Tuning the mean nearest-neighbour distance of ZrHfO4 (Pc) by biaxial strain in the (001) plane

The question addressed here is what biaxial strain in the (001) plane gives ZrHfO4 (Pc) a mean nearest-neighbour distance of 2.052 Å, allowing a deviation of 0.001 Å. It is answered by calculations with PBEsol in VASP 6.6.1. Results can be obtained at -1, -0.5, 0, +0.5 and +1 %, but not at intermediate or further settings.

The first run, at 0 %, gives 2.060 Å. So far the value is too high. It is known that stretching a crystal usually moves its atoms apart. The search therefore continues with −0.5 %, and the result is 2.056 Å. A straight line through the last two runs reaches the target at about −1.00 %. The nearest available setting, −1 %, gives 2.052 Å. As this lies within the tolerance around the target value, 2.052 Å, the search stops here after three runs.

For reference, the runs are summarised below in the order of their execution.

```
strain (%),mean nearest-neighbour distance (Å)
0,2.060
-0.5,2.056
-1,2.052
```